We search 9 crystals of space group Pm that contain sulfur for an effective hole mass of 0.24 mₑ, within 0.02 mₑ. One candidate is calculated at a time, with PBEsol in VASP 6.6.1.

Below is the band gap for each candidate. These values come from earlier calculations.

```
candidate,band gap (eV)
Mg5ZnTeSe3S2,1.43
Zn2CdHgS4,0.75
Zn8Cd2TeSeS8,0.56
MgMnCu4Si2S8,0.82
LiAuH2S2,0.71
Cd2Pb6Se5S3,0.41
MgZn7S8,2.22
Cd2SeSO6,2.41
MgZn3S4,2.30
```

The choice follows a trend seen in earlier results for crystals of space group Pm that contain sulfur. When the band gap is larger, the effective hole mass is mostly larger too. The first candidate is Cd2SeSO6. Its effective hole mass comes out as 1.25 mₑ. Above the target, so we move to a smaller band gap. Cd2Pb6Se5S3 has 0.41 eV and gives 0.25 mₑ. The search is complete. This is the crystal it was looking for.